# Progress on screening crystals that contain yttrium by density of states near the Fermi level

We have 13 crystals that contain yttrium and want one whose density of states near the Fermi level is 0.301 states/eV per atom, give or take 0.040 states/eV per atom. The density of states near the Fermi level is calculated with PBEsol in VASP, one candidate at a time.

The table below collects the mean nearest-neighbour distance of each candidate, taken from earlier calculations.

```
candidate,mean nearest-neighbour distance (Å)
YScAg6 (R-3m),2.8335
YPd3Ge (P4mm),2.5055
Y3AlP4 (Pm-3m),2.7596
YRh2Si2 (I4/mmm),2.5171
YScTe2 (R-3m),2.9435
YTi2S4I (P4/mmm),2.4457
YZn (CsCl type),3.0495
LuY (CsCl type),3.3732
SrYPd4C4 (F222),2.1625
BaYMnCuO5 (P4mm),2.0544
DyYN2 (P4/mmm),2.4182
LuYAuOs (F-43m),2.9529
YTiAl2O6 (R32),1.9214
```

Previous calculations on crystals that contain yttrium show a pattern: where the mean nearest-neighbour distance is larger, the density of states near the Fermi level is mostly higher as well. This steers our choice.

Our first calculation, for YTi2S4I, gives 0.485 states/eV per atom. That is too high, so we moved to a crystal with a smaller mean nearest-neighbour distance: DyYN2, at 2.4182 Å. It gives 1.350 states/eV per atom. With DyYN2, the value went the wrong way. So the mean nearest-neighbour distance is only part of the picture, and we continue. To bring the value down to the target, we chose a crystal with a smaller mean nearest-neighbour distance, namely YTiAl2O6 at 1.9214 Å. The result is 0.282 states/eV per atom. With that, we have found the crystal we wanted, and no further candidates need checking.